Aim: the biaxial strain in the (0001) plane that brings the density of Si7Sn9 (P3m1) to 4.710 g/cm³, within 0.009 g/cm³. Method: GFN1-xTB in tblite. The set of settings I can compute is fixed to -1.5, -0.75, 0, +0.75 and +1.5 %, and no other setting can be checked.

Run 1 is at 0 %. It gives 4.662 g/cm³.

So far the value is too low. It is known that stretching a crystal usually lowers its density. I therefore choose -0.75 % as the next setting and obtain 4.708 g/cm³. This is within the tolerance, so I stop here.